**Tuning the density of states near the Fermi level of Ru (hcp) by thickness of a film with (10-10) faces**

Looking for the thickness of a film with (10-10) faces that gives Ru (hcp) a density of states near the Fermi level of 1.44 states/eV per atom (within 0.01 states/eV per atom). Using LDA (VWN) in FLEUR. Relaxation was done separately, with PBEsol. Settings are limited to 4.7, 7, 9.3 and 11.7 Å. Other values cannot be run.

Run 1, at 11.7 Å, gives 1.14 states/eV per atom.
The value from the first run was too low. That run was already at an end of the available settings. So the search moves to the one side left. Next is 9.3 Å, with 1.28 states/eV per atom.
Still short of target. Pushed on to 7 Å. Result is 1.42 states/eV per atom.
Closer, still short. Further to 4.7 Å. Result: 1.44 states/eV per atom.
This meets the target of 1.44 states/eV per atom. Done after four runs.